Which biaxial strain in the (0001) plane brings ZnSiN2 (R-3m) to the target volume per atom?

At which biaxial strain in the (0001) plane does the volume per atom of ZnSiN2 (R-3m) come to 8.77 Å³, within 0.02 Å³? We answer this with PBEsol calculations in VASP. The workflow supports runs at -1.6, -0.8, 0, +0.8 and +1.6 % and at no other settings.

To begin with, we calculate at 0 % and get 8.56 Å³. So far the result is too low. We know that stretching a crystal usually gives it more volume, and that points the search toward +0.8 %. The run with +0.8 % gave 8.67 Å³.

A straight line through the last two runs reaches the target at about +1.53 %. The nearest available setting is +1.6 %, which gives 8.78 Å³. With that, the result is within the tolerance and the search is done.